The aim is to determine the share of Se replaced by S for which MgSe (NiAs type) attains a band gap of 4.04 eV, within a tolerance of 0.05 eV. The calculations are carried out in the unnamed plane-wave code with r2SCAN. Calculations are available only at the following settings: 0, 16.7, 66.7, 83.3 and 100 %.

The initial setting is 66.7 %, and the corresponding result is 3.73 eV. Being too low, this value calls for a second run, since the direction cannot be inferred from one point. At 0 % the result is 3.13 eV. The last step moved the value away from the target, so the next run is made on the other side, at 83.3 %. It gives 3.87 eV. The direction of the last step was correct, but its size was too small. Continuing in the same direction, the run at 100 % gives 4.07 eV. The result is within the tolerance, so no further run is needed. In total, four runs were made. By interpolation between the results, the setting for exactly 4.04 eV is estimated at about 97.5 %.